The task is to find, among 11 crystals that contain scandium, one whose band gap is 2.584 eV, within 0.100 eV. I calculate candidates one by one with PW91 in SIESTA 5.4.2. We already have the volume per atom for every candidate from earlier calculations. They are:

| candidate | structure | volume per atom (Å³) |
|---|---|---|
| ScGaAs2 | P3m1 | 26.4 |
| ScInO3 | C2/m | 13.1 |
| ScZnTlO4 | R3m | 13.6 |
| ScH2F | P4/mmm | 15.3 |
| ScInO3 | P6_3/mmc | 13.3 |
| ScAlN2 | P3m1 | 12.6 |
| Ba2ScTaO6 | Pmm2 | 14.3 |
| ScGa2B3P6 | P3m1 | 16.8 |
| YScPt2Bi2 | P-4m2 | 24.5 |
| ScGaP2 | R-3m | 18.4 |
| ScTaIn2As2 | F222 | 20.0 |

Among crystals that contain scandium, a larger volume per atom mostly goes with a smaller band gap, according to earlier results. That guides which candidate I try.

ScTaIn2As2 goes first, at 0.000 eV. That is too low, so I take a crystal with a smaller volume per atom next: ScAlN2, whose volume per atom is 12.6 Å³. It gives 3.216 eV. From the last two results, a straight line gives about 14.1 Å³ for the volume per atom. I take Ba2ScTaO6 (14.3 Å³), the nearest candidate left, and get 1.317 eV. A linear estimate places the target at a volume per atom near 13.2 Å³. Among the remaining crystals, ScInO3 (C2/m) with 13.1 Å³ is closest. It gives 2.571 eV. This meets the target 2.584 eV within the tolerance, and the search ends with this crystal.